### The maximum zone-centre phonon frequency without LO shift across crystals of space group P3m1: a search for one value

Using PET-OMat-S in UPET 0.3.1, we calculate the maximum zone-centre phonon frequency without LO shift of 10 crystals of space group P3m1 one at a time until one reaches 492 cm⁻¹, within 10 cm⁻¹.

The table lists the mean nearest-neighbour distance of every candidate, taken from earlier calculations.

| candidate | mean nearest-neighbour distance (Å) |
|---|---|
| HfNbWC3 | 2.23 |
| Zn3Cd3TeS5 | 2.45 |
| CoCuPt | 2.56 |
| Al4Ni3Cu2Ru | 2.41 |
| Zn2CdSnO4 | 2.08 |
| TaNbN2 | 2.00 |
| InNiAu2Sn | 2.74 |
| Ca3SiSe | 2.97 |
| NbGe2B | 2.30 |
| GaBSb2 | 2.41 |

The choice follows a trend seen in earlier results for crystals of space group P3m1. Those with a larger mean nearest-neighbour distance mostly have a lower maximum zone-centre phonon frequency without LO shift.

1. For Zn3Cd3TeS5, our first candidate, the maximum zone-centre phonon frequency without LO shift is 316 cm⁻¹.
2. The result falls short, so we pick Zn2CdSnO4, whose mean nearest-neighbour distance is smaller at 2.08 Å. We obtain 498 cm⁻¹.

That value matches the target, 492 cm⁻¹, and the search ends after two runs.